## Search over biaxial strain in the (110) plane for a target minimum direct gap of AlBP2 (P-4m2)

The aim is a minimum direct gap of 1.823 eV for AlBP2 (P-4m2), within 0.010 eV, and the biaxial strain in the (110) plane needed for it is determined by calculation (PBE0@PBE, GPAW 26.7.0). The crystal structures had been relaxed with PBEsol before these calculations were made. For this question, results can be obtained at -2.25, -1.5, -0.75 and 0 % only.

A first run was made at -0.75 %, giving 2.008 eV. This value is too high, and from a single run the direction of the correction cannot be told, so a second run was made at 0 %. It gave 2.096 eV. A straight line through the last two runs reaches the target at about -2.33 %. The nearest available setting, -2.25 %, was run next and gave 1.822 eV. The value is accepted, since it falls within the tolerance of the target. The search ends after three runs.